**Searching crystals of the CsCl type for a target maximum zone-centre phonon frequency without LO shift**

One candidate at a time, AM05 calculations in VASP 6.6.1 give the maximum zone-centre phonon frequency without LO shift of 10 crystals of the CsCl type, with the aim of reaching 230 cm⁻¹ within 4 cm⁻¹. The table below gives the known mean atomic mass of each candidate.

```
candidate  mean atomic mass (u)
MgCu                         44
CuAg                         86
ScAg                         76
YAu                         143
ZnAg                         87
YMg                          57
ZnCu                         64
AlCu                         45
AlNi                         43
CdCu                         88
```

Since earlier results for crystals of the CsCl type show that those with a higher mean atomic mass mostly have a lower maximum zone-centre phonon frequency without LO shift, the mean atomic mass of each candidate offered a guide to where its maximum zone-centre phonon frequency without LO shift would lie.

The first candidate is AlNi, and its maximum zone-centre phonon frequency without LO shift comes out as 309 cm⁻¹.

The result lies above the target. The next candidate therefore has a higher mean atomic mass: CuAg, at 86 u, which gives 201 cm⁻¹.

A straight line through the last two results puts the target at a mean atomic mass of about 74 u. Of the candidates left, ScAg comes nearest (76 u), and it gives 169 cm⁻¹.

With ScAg, the result moved in the wrong direction, so the mean atomic mass does not fully determine the outcome. The search continues from here. With the value too low, a candidate with a lower mean atomic mass follows. AlCu, whose mean atomic mass is 45 u, gives 260 cm⁻¹.

The last two results, joined by a straight line, point to a mean atomic mass of about 55 u. Running YMg (57 u), the nearest remaining, gives 231 cm⁻¹.

The search ends here, as this crystal is the one that was looked for.